At what biaxial strain in the (110) plane does the volume per atom of Na2Se (antifluorite) equal 25.440 Å³ to within 0.050 Å³? This is determined by PBEsol calculations in VASP. Only the settings -1, 0, +1 and +2 % can be computed.

At +2 % the calculation yields 26.451 Å³. The setting 0 % is chosen next, since the value so far is too high and stretching a crystal usually gives it more volume. The calculation at 0 % gives 25.762 Å³.

The linear estimate based on the last two runs is −0.9 %. At −1 %, the nearest setting available, the result is 25.416 Å³. The result lies within the tolerance, so the search ends here.